Which of 12 crystals of space group P4_2/nmc has a mean nearest-neighbour distance of 1.8961 Å, to within 0.0200 Å? To answer this, the mean nearest-neighbour distance is calculated for one candidate at a time, with PET-OMat-S+D3(BJ) in UPET. The candidates, with their known mean atomic mass, are listed in the following table.

```
candidate,mean atomic mass (u)
SnS2,60.9
ZrO2,41.1
HgI2,151.5
Zn3P2,51.6
TiO2,26.6
SiS2,30.7
CsLuCl4,74.9
CsScCl4,53.3
HfSe2,112.1
GeS2,45.6
HfO2,70.2
SnO2,50.2
```

For crystals of space group P4_2/nmc, previous results indicate that the mean nearest-neighbour distance is mostly larger where the mean atomic mass is higher. The search makes use of this when choosing the next crystal.

1. We start with HfSe2. Its mean nearest-neighbour distance is 2.6265 Å.
2. That is too high, so the next candidate is a crystal with a lower mean atomic mass: TiO2, whose mean atomic mass is 26.6 u. It gives 1.8939 Å.

This is the crystal that was sought, so the search stops after two runs.